## Locating the share of N replaced by C that yields a desired formation energy for TaNbN2 (C2)

We determine the share of N replaced by C at which TaNbN2 (C2) attains a formation energy of −0.16 eV/atom to within 0.05 eV/atom, using PBE in VASP. Only the settings 0, 33.3, 66.7, 83.3 and 100 % are admissible for the calculations.

We start at 66.7 % and obtain −0.52 eV/atom. With the result below the target and only one point available, a run at 100 % tests the direction. It returns −0.14 eV/atom. This value falls inside the tolerance, which concludes the search. By interpolation, the setting for exactly −0.16 eV/atom is about 98.2 %.